# Screening films that contain oxygen by electron affinity

In this exercise, the electron affinity of 13 films that contain oxygen is calculated one candidate at a time, using r2SCAN+D3(BJ) in the unnamed code, until one comes within 0.10 eV of 2.80 eV. The crystal structures had been relaxed with r2SCAN before these calculations were carried out.

Earlier calculations give the band gap of each candidate, as listed in the table below.

```
candidate        crystal structure    film  band gap (eV)
Sr2GaSbO6(100)                I4/m   8.3 Å          1.715
WSnO4(110)                  I4_1md   4.8 Å          3.774
KSbO3(10-11)                   R-3   4.5 Å          3.177
Ga2O3(001)                    C2/m  11.3 Å          1.775
CdSnO3(11-20)                  R-3  11.0 Å          1.613
La3LuO6(010)                    Cm   3.8 Å          3.203
NbAlO4(010)                   Pbcn  16.9 Å          3.101
SrBiIO2(100)                  Cmcm   5.9 Å          3.144
ZrTiO4(110)                   C2/m  11.0 Å          3.687
Al2Ga2GeO8(001)               C2/m   7.6 Å          2.001
SrBiClO2(100)                 Cmcm   5.7 Å          2.859
Zn2CuAs2O8(001)                P-1   6.3 Å          1.682
Sr2HfSiO6(110)               Fm-3m   8.2 Å          1.624
```

In earlier results for films that contain oxygen, crystals with a larger band gap have usually had a smaller electron affinity. The search makes use of this trend. The search begins with La3LuO6(010), for which the result is 1.13 eV. This is too low, so the next candidate should have a smaller band gap: Al2Ga2GeO8(001), with 2.001 eV. It gives 4.98 eV. A straight line through the last two results puts the target at a band gap of about 2.682 eV. Of the remaining candidates, SrBiClO2(100) comes nearest (2.859 eV), and it gives 3.51 eV. From a straight line through the two most recent results, we need a band gap of about 3.273 eV. KSbO3(10-11), with 3.177 eV, is the closest of the remaining candidates and gives 2.75 eV. The result for KSbO3(10-11), 2.75 eV, is close enough to 2.80 eV, and the search ends after four runs.